Determination of the strain along [111] under uniaxial stress that yields a target uniaxial stress in C (diamond)

This section determines the strain along [111] under uniaxial stress at which the uniaxial stress of C (diamond) equals 26.73 GPa to within 3.00 GPa, using PBE calculations in SIESTA 5.4.2. Only the settings -2.4, -1.2, +1.2 and +2.4 % are accessible to the calculations.

The first run, at -2.4 %, gives -29.75 GPa. The current value is too low. It is known that more stretching needs more tensile stress. The search therefore moves to -1.2 %, which yields -14.37 GPa. A linear estimate from the last two runs gives about +2.0 %. Since +2.4 % is the nearest available setting, it is used next, yielding 25.44 GPa. The target, 26.73 GPa, is thus reached within the tolerance after three runs.